Among 13 crystals that contain magnesium, we seek a crystal whose band gap equals 1.8 eV to within 0.1 eV. Candidates are calculated one after the other with HSE06, using VASP. The structures used here are those obtained earlier by relaxation with PBEsol.

The mean atomic mass of each candidate is already known and is listed in the following table.

| candidate | structure | mean atomic mass (u) |
|---|---|---|
| Mg2Zn2SiGeO8 | Imm2 | 29 |
| Mg2ZrTiO6 | P4mm | 28 |
| Mg3Te2Se | I-4m2 | 68 |
| MgAl2Se4 | spinel | 56 |
| MgCd4Te5 | R3m | 111 |
| MgSO4 | I-4 | 20 |
| MgGeN2 | P2_1/c | 31 |
| Mg3Zn3Se5S | P3m1 | 58 |
| Mg4CdO5 | Immm | 29 |
| Mg6SiGe2 | Immm | 35 |
| MgZnO2 | Pmmn | 30 |
| Mg3ZnTe4 | Cm | 81 |
| MgZn2Cd2O5 | Cm | 46 |

For crystals that contain magnesium, previous calculations indicate that the band gap is mostly smaller where the mean atomic mass is higher. The candidates are selected on this basis. The first candidate is Mg4CdO5, whose band gap comes out as 3.9 eV. This is too high, so a crystal with a higher mean atomic mass is taken next: Mg3Zn3Se5S, with a mean atomic mass of 58 u. It gives 2.9 eV. A straight line through the two latest results reaches the target at a mean atomic mass near 90 u. With 81 u, Mg3ZnTe4 is the nearest remaining candidate and gives 2.6 eV. The value lies above the target. Choosing a higher mean atomic mass, the next candidate is MgCd4Te5 at 111 u, giving 1.8 eV. With this result the search among the crystals is complete, after four runs.